A crystal with the target ionisation energy among films that contain arsenic

This section describes how I searched 13 films that contain arsenic for an ionisation energy of 7.442 eV (within 0.030 eV), computing the ionisation energy for each candidate in turn with PBE in GPAW. For reference, the candidates and their mean nearest-neighbour distance, known from earlier calculations, are:

```
candidate	crystal structure	film	mean nearest-neighbour distance (Å)
In2AsN(100)	Pmn2_1	7.8 Å	2.2506
BeGeAs2(11-20)	R3m	7.7 Å	2.2909
Al3As2P(11-20)	P3m1	8.0 Å	2.4063
AlGa2Sb2As(010)	Imm2	4.3 Å	2.5497
AlAs(110)	zinc blende	10.1 Å	2.4646
Al2AsP(11-20)	P3m1	9.9 Å	2.3826
AlGaInAs3(010)	Imm2	10.4 Å	2.5131
AlIn2AsP2(11-20)	P3m1	6.2 Å	2.4767
In2SbAs(100)	Pmn2_1	6.8 Å	2.7165
GaInSbAs(11-20)	P3m1	4.4 Å	2.5405
Cd2As2O7(110)	C2/m	5.6 Å	1.8163
In2AsP(001)	P2_13	3.7 Å	2.5456
SrZn2As2(11-20)	P-3m1	8.5 Å	2.6247
```

Among films that contain arsenic, a larger mean nearest-neighbour distance has mostly gone with a lower ionisation energy in earlier results, and I chose candidates accordingly.

The first candidate is In2AsN(100), whose ionisation energy comes out as 5.118 eV. To raise the result, I turned to Cd2As2O7(110), which has a smaller mean nearest-neighbour distance of 1.8163 Å. Its result is 7.426 eV. That is within the tolerance of the target, and I stopped the search at this crystal.